## A hunt through films that contain silicon for a target ionisation energy

Here the goal is an ionisation energy of 4.798 eV, to within 0.200 eV, and the candidates are 12 films that contain silicon. Using HSE06@PBE in GPAW, we calculate them one at a time. These calculations start from structures that had already been relaxed with another method, PBEsol. Earlier calculations already give the band gap of each candidate, as listed below.

| candidate | crystal structure | film | band gap (eV) |
|---|---|---|---|
| SiGe3(10-10) | P6_3mc | 10.3 Å, H-capped | 1.405 |
| Si2Ge3Sn(100) | I-4m2 | 6.1 Å, H-capped | 1.699 |
| Zr3Si3Br2N6F4(010) | – | 7 Å, Br at the surface | 4.291 |
| SiGeSn2O8(100) | Cmm2 | 9.6 Å | 2.554 |
| Si3GeO8(010) | Immm | 9.0 Å | 5.012 |
| Si4PN3O2(110) | – | 9 Å, P at the surface | 2.925 |
| Li2CdSiO4(100) | C2/m | 19.2 Å | 3.136 |
| Cs2SiF6(110) | Fm-3m | 9.4 Å | 8.536 |
| ZnSiO3(100) | C2/m | 17.6 Å | 3.328 |
| MgSiP2(010) | Pna2_1 | 12.1 Å | 2.429 |
| Mg2Si(111) | antifluorite | 7.3 Å | 1.201 |
| Si3SnC4(11-20) | P3m1 | 8.0 Å | 1.024 |

For films that contain silicon, earlier results show that band gap and ionisation energy tend to rise together: a larger band gap mostly means a higher ionisation energy. We use this to pick the next candidate.

Our first calculation, for Si4PN3O2(110), gives 6.409 eV. The result is above the target, so we turn to a crystal with a smaller band gap, namely Mg2Si(111) (1.201 eV), which gives 3.666 eV. The last two results, joined by a straight line, reach the target at a band gap of about 1.912 eV. Among the remaining crystals, Si2Ge3Sn(100) is nearest with 1.699 eV, giving 4.812 eV. That matches the target of 4.798 eV, so this crystal is the one the search was after.